### Finding the biaxial strain in the (001) plane that gives WMoO6 (Pm) the in-plane stress we want

Which biaxial strain in the (001) plane gives WMoO6 (Pm) an in-plane stress of 6.61 GPa, to within 0.80 GPa? We find out by calculating with rVV10 in the unnamed code. The settings we can actually compute are -3, -1.5, +1.5 and +3 %, and that is the full list.

Our first try is at -1.5 %, and it comes out at -4.46 GPa. Right now we are too low. Here the physics helps: more stretching needs more tensile stress. That points us to +3 %, which gives 6.67 GPa. That is within the tolerance, so we stop here after two runs.